Which of the 12 crystals that contain ruthenium has a degree of spin polarisation near the Fermi level of 78.05 %? A result within 4.00 % is accepted, and the degree of spin polarisation near the Fermi level is obtained for each candidate separately from PBEsol calculations in VASP 6.6.1. All structures used here had been relaxed beforehand, with PBE. Below, each candidate is listed together with its known mean atomic mass.

```
candidate,structure,mean atomic mass (u)
Sr2ZrRuO6,I4/m,46.35
MnCo2RuSi2,P-3m1,55.01
MnRu3,Pmmm,89.54
Ta2CrRuN4,P3m1,71.37
Sc2RuBiO6,R3,49.60
NbRuO4,Cmmm,43.00
TiRu2BiO6,R3,55.50
CoNiRu,P3m1,72.90
BaSrTiRuO6,F-43m,46.99
RuSnPb2O6,P4/mmm,73.02
Sr2RuSnO6,C2/m,49.10
Zr2VRu3Si3,Amm2,68.98
```

Among crystals that contain ruthenium, a higher mean atomic mass has mostly been found to go with a lower degree of spin polarisation near the Fermi level. The choice of candidates is guided accordingly. TiRu2BiO6 is calculated first. The result is 69.91 %. Since the result falls short of the target, the next candidate should have a lower mean atomic mass. MnCo2RuSi2 is chosen (55.01 u), and 76.77 % is obtained. This result is within the tolerance of the target, so the search among the crystals is complete.